# Screening crystals of four elements by mean nearest-neighbour distance

The aim was to find which of 13 crystals of four elements had a mean nearest-neighbour distance of 2.166 Å, within 0.030 Å. The mean nearest-neighbour distance was calculated for one candidate at a time with PBEsol in Quantum ESPRESSO.

The mean atomic mass of each candidate was already known and is listed below.

| candidate | mean atomic mass (u) |
|---|---|
| Hf3Ti3CN5 (P2/m) | 63.4 |
| BiSbTe2Se (C2) | 133.0 |
| SiGe2SnO8 (P2/m) | 35.0 |
| Ga2In4As3P3 (P3m1) | 76.4 |
| ZrTiGe2O6 (Fm-3m) | 38.0 |
| BaCa3Zr4O12 (P-42m) | 40.7 |
| In8NiCuAg2 (P422) | 104.7 |
| RbNaTa4O12 (F-43m) | 56.9 |
| Na2SrSnS4 (I-42m) | 47.6 |
| LaYGa2O6 (Fm-3m) | 46.3 |
| Sr3ZnFe2O6 (P4/mmm) | 44.7 |
| ZrTiWC (P-6m2) | 83.7 |
| BaAuTeF (P4/nmm) | 120.2 |

Earlier data on crystals of four elements linked a higher mean atomic mass with a larger mean nearest-neighbour distance in most cases. This relation, limited to crystals of four elements, directed the search.

First, In8NiCuAg2 was calculated. Its mean nearest-neighbour distance came out as 2.779 Å. Too high. A lower mean atomic mass was sought, and BaCa3Zr4O12, at 40.7 u, gave 2.165 Å. This was the crystal sought, and the search for 2.166 Å ended after two runs.